The question is at which share of Nb replaced by Ta the formation energy of Nb3Sb (Pm-3n) reaches -0.22 eV/atom, within 0.01 eV/atom. Calculations with PBE in CP2K answer it. The only settings that can be computed are 0, 33.3, 66.7, 83.3 and 100 %.

The first run is at 83.3 %. It gives -0.08 eV/atom.

This value is too high. One run does not show which way to go. A second run is therefore made at 33.3 %. It gives -0.17 eV/atom.

A straight line through the two latest runs suggests about 6 %. The run is made at 0 %, the closest available setting. It gives -0.23 eV/atom.

That meets the target of -0.22 eV/atom. No further runs are needed.